Among 13 crystals that contain sulfur, we want the one that reaches a minimum direct gap of 1.183 eV, within 0.070 eV. We compute the minimum direct gap with HSE06+D3(BJ) in VASP 6.6.1, one crystal after another. The structures we start from come out of an earlier relaxation with r2SCAN+D3(BJ), not with the method used here. For each candidate, the mean atomic mass is already known. Here it is:

| candidate | structure | mean atomic mass (u) |
|---|---|---|
| ZrS2 | R-3m | 51.78 |
| GaIn3S4 | Cm | 67.80 |
| SnS2 | CdI2 type | 60.94 |
| HfS2 | Fd-3m | 80.87 |
| H10C14SNO | P2_1/c | 8.90 |
| As2S3 | Pnma | 49.20 |
| CS2 | Pbcn | 25.38 |
| As2S3 | P2_1/c | 49.20 |
| SnSeS | P3m1 | 76.58 |
| P8Se11S | P1 | 57.43 |
| GeSeS | P2/m | 61.22 |
| Bi2S3 | Pnnm | 102.83 |
| H15C14SO | P-1 | 7.46 |

We lean on a trend from earlier results. In crystals that contain sulfur, the ones with a higher mean atomic mass mostly show a smaller minimum direct gap, and that tells us where to look.

The first candidate is SnS2, which gives 2.781 eV. That lands too high. We choose HfS2, which has a higher mean atomic mass of 80.87 u, and get 1.339 eV. That is too high, so we pick a crystal with a higher mean atomic mass: Bi2S3, at 102.83 u, which gives 1.168 eV. With 1.168 eV, Bi2S3 meets the target of 1.183 eV, and we stop.